LiNbO3 (R-3c): minimum direct gap against pressure

At which pressure does the minimum direct gap of LiNbO3 (R-3c) come to 2.584 eV? The answer is found by calculations with LDA in SIESTA. A deviation of up to 0.008 eV is accepted. The available settings are limited to 0, 5, 10 and 20 GPa.

A first calculation is made at 10 GPa. It returns 2.678 eV.

The result lies above the target. The direction of change is not yet known. The next run, at 5 GPa, gives 2.636 eV.

A straight line through the last two runs reaches the target at about -1.2 GPa. The nearest available setting is 0 GPa. The run at 0 GPa gives 2.589 eV.

The result is close enough to the target. The search finishes after three runs.

The table below lists all runs described above, in the order in which they were made.

| pressure (GPa) | minimum direct gap (eV) |
|---|---|
| 10 | 2.678 |
| 5 | 2.636 |
| 0 | 2.589 |